# Tuning the volume per atom of NbWAsP3 (Cm) by varying the pressure

The task is to find the pressure that gives NbWAsP3 (Cm) a volume per atom of 14.640 Å³ within 0.100 Å³. Each run is a PET-OMAD-S calculation in UPET. We can run the calculations at 0, 4, 8 and 16 GPa and at no other setting.

A first calculation at 4 GPa returns 15.188 Å³. So far the value is too high. The next setting follows from the fact that pressure lowers the volume per atom, which points to 8 GPa. Its result is 14.856 Å³. The last step went the right way but not far enough, so the next run is at 16 GPa, further along. It gives 14.294 Å³. Settings 8 GPa and 16 GPa are neighbours, and their results enclose 14.640 Å³. Neither is close enough. The nearest result is 14.856 Å³, from 8 GPa. Drawing a straight line between the two, the target would be reached near 11.1 GPa.